Among 9 films that contain iridium, we seek one with a density of states near the Fermi level of 1.114 states/eV per atom within 0.030 states/eV per atom. The density of states near the Fermi level is calculated for one candidate at a time with PBEsol in the unnamed code. Earlier calculations provide the mean nearest-neighbour distance for every candidate, as summarised in the following table.

| candidate | crystal structure | film | mean nearest-neighbour distance (Å) |
|---|---|---|---|
| NiPd2IrGe2(100) | P4/nmm | 5.6 Å | 2.41 |
| CoIrSiGe(001) | P2_1 | 4.7 Å | 2.30 |
| IrMo(10-10) | R-3m | 5.5 Å | 2.64 |
| PtIrSiGe(110) | Pmc2_1 | 9.3 Å | 2.41 |
| TiIr2WO8(001) | Immm | 9.8 Å | 1.94 |
| AlCoAgIr(110) | – | 8 Å, Ag at the surface | 2.50 |
| IrRuSiGe(110) | P4mm | 4.1 Å | 2.52 |
| Co3IrRu2(10-10) | P-3m1 | 4.5 Å | 2.43 |
| ZnAlIr4B4(110) | C2/m | 11.3 Å | 2.17 |

Earlier results for films that contain iridium show that those with a larger mean nearest-neighbour distance mostly also have a higher density of states near the Fermi level. This tendency guides the choice of candidates.

The first candidate is NiPd2IrGe2(100), with a calculated density of states near the Fermi level of 0.574 states/eV per atom. The value lies below the target. The next candidate, IrMo(10-10), has a larger mean nearest-neighbour distance of 2.64 Å and gives 1.117 states/eV per atom. Accordingly, this is the crystal in question, and the search ends here.